Screening crystals that contain silicon by formation energy

Target: a formation energy of -0.314 eV/atom, within 0.070 eV/atom, among 9 crystals that contain silicon. Candidates were calculated one by one with PBEsol in VASP. The volume per atom of each candidate is already known from earlier calculations:

\begin{tabular}{lrr}
\hline
candidate & structure & volume per atom (Å³) \\
\hline
VW2Si3Ge3 & I4mm & 13.89 \\
ZrNbMo2Si4 & Pmmm & 15.26 \\
Be2SiSnSb3As & P1 & 24.45 \\
Si5Pb3 & P3m1 & 25.94 \\
In8SiGeO16 & P-1 & 13.11 \\
Si3Ge4Pb & P3m1 & 23.40 \\
SiGeSn2O8 & I-4 & 10.09 \\
NiIr3Si8 & Pm-3m & 14.67 \\
HfTi2Ni2Si3 & Pm & 14.14 \\
\hline
\end{tabular}

Among earlier results for crystals that contain silicon, those with a larger volume per atom mostly have a higher formation energy, which guides the choice here.

For NiIr3Si8, the first candidate, the formation energy is -0.559 eV/atom.

The value is too low, so the next candidate, ZrNbMo2Si4, has a larger volume per atom (15.26 Å³). It yields -0.295 eV/atom.

This is the crystal sought, so the search ends here.